Using PBE in the unnamed code, runs at several settings of thickness of a film with (11-20) faces are made until the work function of SrPtAs (P6_3/mmc) lies within 0.010 eV of 3.633 eV. Runs can be done only at 4.3, 6.4, 8.6 and 10.7 Å.

At 10.7 Å, the first run gives 3.701 eV. At the outermost setting the value was already too high. The remaining settings therefore all lie on one side, and 6.4 Å comes next, giving 3.613 eV.

The runs at 6.4 Å and 10.7 Å bracket the target. A run at 8.6 Å, between them, gives 3.638 eV. Since this lies within the tolerance of the target value, no further runs are needed.

Each run mentioned above appears in the following table, in the order it was made.

| thickness (Å) | work function (eV) |
|---|---|
| 10.7 | 3.701 |
| 6.4 | 3.613 |
| 8.6 | 3.638 |